Determination of the share of Si replaced by C at which Si (diamond) attains a target lattice thermal conductivity at 300 K

The share of Si replaced by C at which the lattice thermal conductivity at 300 K of Si (diamond) reaches 150.35 W/(m K), within 20.00 W/(m K), was sought by calculations at the PET-OMat-S level with UPET 0.3.1. No runs can be carried out except at 0, 62.5, 87.5 and 100 %.

The search was started at 62.5 %. The result was 199.81 W/(m K). The first value lies above the target. To establish which way to proceed, a second run was carried out at 0 %. The result was 150.85 W/(m K). The tolerance is met, and the search is concluded with two runs in total.